Screening of crystals of space group R3m with respect to minimum direct gap

A crystal with a minimum direct gap of 1.742 eV, within 0.200 eV, was searched for among 12 crystals of space group R3m. To this end, the minimum direct gap was computed with VASP, using HSE06, for one candidate at a time. All calculations were performed on geometries previously relaxed with PBE.

Values of the mean atomic mass, available for all candidates beforehand, are collected below.

```json
[
  {"candidate": "HfTiPb2O6", "mean atomic mass (u)": 73.68},
  {"candidate": "Mg4CdSe5", "mean atomic mass (u)": 60.45},
  {"candidate": "InAlSb2", "mean atomic mass (u)": 96.33},
  {"candidate": "Y2ZnO4", "mean atomic mass (u)": 43.88},
  {"candidate": "CaTiO3", "mean atomic mass (u)": 27.19},
  {"candidate": "BeSnAs2", "mean atomic mass (u)": 69.39},
  {"candidate": "BaYbPI", "mean atomic mass (u)": 117.06},
  {"candidate": "AlInCdO4", "mean atomic mass (u)": 45.46},
  {"candidate": "MgCdS2", "mean atomic mass (u)": 50.21},
  {"candidate": "BaCO3", "mean atomic mass (u)": 39.47},
  {"candidate": "ScAlN2", "mean atomic mass (u)": 24.99},
  {"candidate": "SnPbSeS", "mean atomic mass (u)": 109.24}
]
```

Earlier results for crystals of space group R3m show that those with a higher mean atomic mass mostly have a smaller minimum direct gap. This trend was used to guide the choice of candidates.

1. Initially, BeSnAs2 was calculated, and its minimum direct gap was found to be 0.710 eV.
2. The result lay below the target. Accordingly, a candidate with a lower mean atomic mass was selected, namely MgCdS2 (50.21 u), which gave 2.916 eV.
3. Fitting a straight line to the last two results pointed to a mean atomic mass of about 60.42 u. Next was Mg4CdSe5, with 60.45 u, the nearest available. Result: 2.579 eV.

The search was ended without a match after three runs. From the results obtained and the rule used to guide the search, the wanted crystal would be expected to have a mean atomic mass between 60.45 u and 69.39 u, but none of the untried candidates falls within this interval. The closest value was found for Mg4CdSe5, at 2.579 eV.